Which thickness of a film with (110) faces brings Hf (fcc) to the wanted mean nearest-neighbour distance?

We look for the thickness of a film with (110) faces at which the mean nearest-neighbour distance of Hf (fcc) reaches 2.94 Å, within 0.01 Å, and answer this with PBEsol calculations in GPAW 26.7.0. At present the workflow accepts just the settings 4.7, 9.4, 14 and 18.7 Å.

The first run, at 18.7 Å, gives 3.06 Å. At the outermost setting the first run gives a value that is too high. The remaining candidates all lie on one side, and the next run, with 9.4 Å, gives 3.00 Å. The direction is right and the step too small. We go on to 4.7 Å and get 2.94 Å. That meets the tolerance, and the search for 2.94 Å ends here.